The search covers 13 crystals that contain vanadium, looking for a formation energy of −1.93 eV/atom give or take 0.08 eV/atom. Each candidate is calculated in turn, with PBE in ABINIT. The table lists the mean atomic mass of each candidate, which is already known.

```
candidate,structure,mean atomic mass (u)
VN,WC type,32
TaV,P2_1/m,116
VN,NiAs type,32
TaVMo2C4,R3m,59
HfVW,Imma,138
Zr2VB6,R-3m,33
VCrO3,R32,30
V4AlTe8,F-43m,96
TaNb2VN4,R3m,59
MgVO3,cubic perovskite,25
VN,P4/nmm,32
VWO4,Pmma,50
Zr2VCN2,P3m1,46
```

Among crystals that contain vanadium, a higher mean atomic mass has mostly gone with a higher formation energy in earlier results. The search uses this as a guide, within crystals that contain vanadium.

The first candidate is HfVW, with a formation energy of −0.12 eV/atom.

That is too high, so next comes a crystal with a lower mean atomic mass: VWO4, at 50 u. It gives −1.98 eV/atom.

This is the crystal that was looked for, so the search ends here.